Using VASP 6.6.1 with r2SCAN, we calculate the basal-plane Drude plasma energy of 10 crystals of space group P-6m2 one at a time until one comes within 0.200 eV of 4.647 eV. Each candidate's Fermi velocity has been calculated before, and the values are gathered here.

| candidate | mean Fermi velocity (×10⁵ m/s) |
|---|---|
| Ag2AuSn | 12.1 |
| HfWC2 | 7.4 |
| InCuAg2 | 11.1 |
| AgPd2Sn | 7.1 |
| ZrWC2 | 3.1 |
| ZrWGe2 | 3.9 |
| TiTaCu2 | 2.8 |
| Cu2AgSn | 9.9 |
| TaNbGe2 | 3.9 |
| HfTaCu2 | 3.0 |

Among crystals of space group P-6m2, earlier results indicate that the Fermi velocity and the basal-plane Drude plasma energy tend to rise together. This is used to guide the choice.

1. First up is Cu2AgSn, which gives 8.259 eV.
2. That is too high, so we turn to a crystal with a lower Fermi velocity: ZrWC2, whose Fermi velocity is 3.1 ×10⁵ m/s. It gives 2.849 eV.
3. The value falls short, so we move to AgPd2Sn, with a higher Fermi velocity of 7.1 ×10⁵ m/s, and obtain 6.162 eV.
4. The last result is too high, which points to a crystal with a lower Fermi velocity. For ZrWGe2, with 3.9 ×10⁵ m/s, we get 4.519 eV.

That makes it the crystal the search was after, and it ends after four runs.